## Al2GaN3 (P3m1): biaxial strain in the (0001) plane for a specified volume per atom

The biaxial strain in the (0001) plane that brings the volume per atom of Al2GaN3 (P3m1) to 10.808 Å³ ± 0.020 Å³ is sought, using PET-OMAD-S in UPET. Calculations can be set up at -0.5, 0, +0.5 and +1 % and at no other settings.

Starting at +1 % gives 10.930 Å³. The value is too high. Since stretching a crystal usually gives it more volume, the next run uses +0.5 %, which gives 10.853 Å³.

A linear estimate from the last two runs puts the target at about +0.21 %. The run at 0 %, the closest setting, gives 10.774 Å³. Look at 0 % and +0.5 %. No other setting lies between them. The target of 10.808 Å³ falls between their results. But both results miss the tolerance. So the search ends with 0 % as the closest, at 10.774 Å³. Drawing a straight line between the two results gives about +0.22 %.